Which biaxial strain in the (100) plane gives GeSnTe2 (C2/m) a band gap of 0.24 eV, within 0.01 eV? Runs with r2SCAN in the unnamed code settle it. Runs can be done only at -1.5, 0, +0.75 and +1.5 %.

Starting point: 0 %, giving 0.18 eV.
Too low. With a single point the direction is unknown, so we try +1.5 %, which gives 0.24 eV.
The result is close enough to 0.24 eV, and the search ends here.